One candidate at a time, LDA calculations in Quantum ESPRESSO are used to find which of 11 sheets that contain oxygen reaches an electron affinity of 2.636 eV, to within 0.100 eV. Prior to these calculations, all structures had been relaxed with rev-vdW-DF2. The table below lists the band gap for each candidate, as obtained in earlier calculations.

| candidate | form | band gap (eV) |
|---|---|---|
| GePbO2 | 2 layers | 1.9 |
| PdSeO3 | single layer | 1.0 |
| ZnPtO2 | 2 layers | 0.7 |
| PbHClO | 2 layers | 2.8 |
| SnPbO2 | 4 layers | 0.9 |
| PbO | 2 layers | 2.0 |
| MoO3 | single layer | 1.6 |
| SnO | single layer | 2.9 |
| GeSnO2 | single layer | 1.7 |
| WBr2O2 | single layer | 0.6 |
| CrBrO | 2 layers | 0.2 |

Among sheets that contain oxygen, earlier results indicate that a larger band gap mostly goes with a smaller electron affinity. The choice of candidates was guided by this.

1. Starting with ZnPtO2, an electron affinity of 5.334 eV is obtained.
2. The value exceeds the target. A larger band gap is chosen, that of PbO (2.0 eV), giving 2.602 eV.

This matches the target within the tolerance, and the search ends with this crystal.